## Finding a crystal with a required ionisation energy among films with (11-20) faces

The task is to find, among 11 films with (11-20) faces, a crystal whose ionisation energy is 5.16 eV, allowing a deviation of 0.08 eV. We calculate the candidates one after another with HSE06@PBE in GPAW. It should be mentioned that the crystal structures were taken from an earlier relaxation with PBEsol.

Earlier calculations have already given the band gap of every candidate. These values are collected in the following table.

```
candidate         crystal structure                   film  band gap (eV)
Sn2SeS(11-20)                  R-3m                  8.3 Å            1.2
Li2In2S3O(11-20)                  –  8 Å, O at the surface            3.4
Si3Ge(11-20)                    R3m        9.7 Å, H-capped            1.6
BaCa2S3(11-20)                P-3m1                  8.3 Å            3.3
Al2O3(11-20)                   R-3c                  4.8 Å            4.7
MgZnS2(11-20)                   R3m                  7.8 Å            4.0
Si2Sn(11-20)                   P3m1        6.2 Å, H-capped            2.1
CaMgS2(11-20)                  R-3m                  3.8 Å            3.6
ZnCdSeS(11-20)                  R3m                 12.0 Å            2.4
GeSnTeS(11-20)                  R3m                  4.1 Å            1.6
AlGaInN3(11-20)                P3m1                  9.8 Å            2.1
```

Among films with (11-20) faces, a larger band gap has mostly gone together with a higher ionisation energy in earlier results. This helps us decide which candidate to try next.

1. For the first run we choose ZnCdSeS(11-20), and obtain 6.25 eV.
2. We are above the target, so we look for a smaller band gap. The choice falls on Sn2SeS(11-20), with 1.2 eV, which gives 4.81 eV.
3. The result lies below the target. We therefore turn to Si3Ge(11-20), which has a larger band gap of 1.6 eV, and obtain 4.95 eV.
4. The result falls short of the target. Following the rule of thumb, we move to a larger band gap and calculate Si2Sn(11-20), whose band gap is 2.1 eV. The result is 5.13 eV.

Since the value lies within the tolerance, this is the crystal we set out to find. In total the search required four runs.